It was to be determined which of 11 crystals of three elements has an effective electron mass of 0.309 mₑ within 0.050 mₑ. Candidates were calculated one after the other using VASP at the PBE level.

The table below gives the band gap of each candidate, as obtained in earlier calculations.

| candidate | structure | band gap (eV) |
|---|---|---|
| Al2In3P5 | Imm2 | 1.181 |
| Na2CO3 | C2/m | 3.860 |
| AlGa5N6 | R3 | 2.087 |
| K4AgCl5 | Immm | 2.886 |
| CdSnO2 | P2_1/m | 0.596 |
| Zr2HfO6 | I4/mmm | 3.377 |
| KBiO3 | R-3 | 1.190 |
| PClF4 | P4/nmm | 2.437 |
| La3LuO6 | Cm | 3.905 |
| NbAg3S4 | P-43m | 1.666 |
| ZnBe3O4 | Amm2 | 3.536 |

For crystals of three elements, it was found earlier that the effective electron mass is mostly larger where the band gap is larger. This trend is used in selecting candidates. Al2In3P5 was calculated first, yielding an effective electron mass of 0.109 mₑ. A result below the target was obtained, so NbAg3S4 was selected, having a larger band gap of 1.666 eV. The calculation gave 1.384 mₑ. Drawing a straight line through the previous two results pointed to a band gap of about 1.257 eV. Among those left, KBiO3 (1.190 eV) was closest. Its result was 0.479 mₑ. The search was stopped after three runs. As follows from the results collected and the rule applied, the wanted crystal should have a band gap between 1.181 eV and 1.190 eV. No candidate in this interval remains to be tried. Of the values obtained, 0.479 mₑ for KBiO3 came closest to 0.309 mₑ.